The question here is which of 13 crystals of three elements has a volume per atom of 26.89 Å³, to within 0.50 Å³. We calculate the volume per atom for one candidate at a time with rev-vdW-DF2 in VASP. Below, each candidate is listed with its known mean atomic mass.

```
candidate	mean atomic mass (u)
Ga2In4Se9 (C2/m)	87
NbSnS4 (P-3m1)	57
Nb4Te5S3 (Pm)	92
ZnSnO2 (Cmc2_1)	54
CrNiCl6 (R3)	40
NbWS4 (P-6m2)	67
Ti4Te7Se (Pm)	97
Ge4TeSe3 (P2_1/m)	82
Mo3SnTe8 (Pmm2)	119
BiSb3S6 (Cm)	77
ZnGeO3 (R3c)	37
Ga2SeS (C2/m)	63
GaIn2N3 (Cmcm)	57
```

In earlier work on crystals of three elements, the volume per atom has generally been larger where the mean atomic mass is higher, so we pick candidates with that in mind. For NbSnS4, the first candidate, the calculated volume per atom is 20.99 Å³. The value falls short of the target, which points to a higher mean atomic mass. The next candidate is Ge4TeSe3, with 82 u, giving 24.67 Å³. The last two results, taken on a straight line, reach the target at a mean atomic mass of approximately 97 u. The candidate closest to this value is Ti4Te7Se (97 u), for which the result is 26.79 Å³. This is the crystal we were looking for, so the search ends here.